Which biaxial strain in the (100) plane gives Ba3ZrTi2O9 (Amm2) the wanted band gap

This search looks for the biaxial strain in the (100) plane at which the band gap of Ba3ZrTi2O9 (Amm2) comes to 2.92 eV, within 0.01 eV, using PBE in VASP. We can run calculations only at 0, +1, +2 and +3 %.

We start at 0 % and obtain 2.66 eV. The opening run at the extreme setting falls short of the target. This leaves settings on one side only, and +1 % comes next, with a result of 2.74 eV.

A linear estimate from the last two runs puts the target near +3.2 %. We run at +3 %, the closest available setting, and obtain 2.92 eV. That is within the tolerance, which ends the search after three runs.